## Searching crystals that contain calcium for a chosen longitudinal speed of sound

Using PBEsol in the unnamed code, we calculate the longitudinal speed of sound of 10 crystals that contain calcium one at a time until one reaches 7.97 km/s, within 0.20 km/s.

The known mean atomic mass of each candidate is shown below.

| candidate | structure | mean atomic mass (u) |
|---|---|---|
| CaMgGaAgSe4 | I-4 | 70 |
| Ca2SiGeN4 | I-4 | 30 |
| Ca3Ag3AsP2 | P-62c | 65 |
| SrCa2O3 | Immm | 36 |
| Sr2CaGa3Ge3H3 | R3 | 54 |
| Ca3SiTe | P-6m2 | 55 |
| CaAu2Sn2 | C2/m | 134 |
| Ca2Ge3O8 | C2/m | 33 |
| CaMgCdO3 | C2/m | 37 |
| Ca2MgO3 | P-3m1 | 25 |

The choice of candidates is guided by earlier results for crystals that contain calcium, in which a higher mean atomic mass usually came with a lower longitudinal speed of sound.

The first candidate is Ca2Ge3O8, and its longitudinal speed of sound comes out as 6.91 km/s. This is too low, so a crystal with a lower mean atomic mass is chosen next: Ca2MgO3, with a mean atomic mass of 25 u. It gives 8.18 km/s. Drawing a straight line through the two most recent results, the target corresponds to a mean atomic mass of roughly 26 u. Of the candidates left, Ca2SiGeN4 (30 u) is nearest, and its result is 7.43 km/s. After three runs, the search closes without finding the crystal it was looking for. Judging from the results and the guiding rule, that crystal should have a mean atomic mass somewhere between 25 u and 30 u, yet no remaining candidate lies in this interval. The nearest value obtained was 8.18 km/s, for Ca2MgO3.